The minimum direct gap of Tl2O (single layer) is to be brought to 0.970 eV, within 0.010 eV, by a suitable choice of biaxial strain in its plane. The calculations use PBE in ABINIT. Calculations can be run only at the settings -3, -1.5, 0, +1.5 and +3 %, so the answer has to be taken from among these values.

The result of the first run, at 0 %, is 1.046 eV. The value is above the target, and a single run does not show which way to go. A second run at -1.5 % gives 0.969 eV. The result lies within the tolerance, and the search stops here.